## Matching a wanted ionisation energy within a set of films with (110) faces

Among 10 films with (110) faces, we look for one with an ionisation energy of 4.311 eV, to within 0.100 eV. Each candidate is calculated in turn with PBE, using SIESTA 5.4.2. The geometry of each crystal comes from an earlier relaxation with r2SCAN.

The table below gives the band gap of the candidates, as found in earlier calculations.

| candidate | crystal structure | film | band gap (eV) |
|---|---|---|---|
| MgO(110) | zinc blende | 21.2 Å | 3.000 |
| Ba2YNbO6(110) | Fm-3m | 9.0 Å | 2.382 |
| GaSb(110) | zinc blende | 11.0 Å | 0.551 |
| Sc4InN5(110) | I4/mmm | 9.1 Å | 0.864 |
| GeO2(110) | rutile | 15.6 Å | 1.483 |
| Cs2PtBr6(110) | Fm-3m | 15.6 Å | 1.195 |
| ZrCoSb(110) | half-Heusler | 4.3 Å | 0.165 |
| Al2AsP(110) | Pmn2_1 | 10.2 Å | 1.735 |
| AlAs(110) | zinc blende | 10.0 Å | 0.870 |
| YN(110) | rock salt | 6.9 Å | 1.002 |

We are guided by earlier results for films with (110) faces, in which those with a larger band gap mostly show a higher ionisation energy. First we calculate AlAs(110) and obtain 5.225 eV. The result exceeds the target. Next comes ZrCoSb(110), with a smaller band gap of 0.165 eV, and it gives 3.601 eV. From a linear estimate based on the last two results, the target lies at a band gap of about 0.473 eV. The nearest remaining candidate, GaSb(110) with 0.551 eV, gives 4.380 eV. So this is the crystal in question, and no further candidates need to be checked.